**Finding the strain along [100] under uniaxial stress that gives Li5TaO5 (C2/m) a chosen volume per atom**

My aim was to find the strain along [100] under uniaxial stress for which the volume per atom of Li5TaO5 (C2/m) comes to 9.98 Å³ with an accuracy of 0.01 Å³. I did this with PBE in ABINIT. The settings available to me were -0.75, 0, +0.75 and +1.5 %, and no others.

At −0.75 %, where I began, the value came out as 9.88 Å³. Because stretching a crystal usually gives it more volume, and my value was too low, I tried +0.75 % next and obtained 9.98 Å³. Because this result is within the tolerance of the target, I did not need any further runs.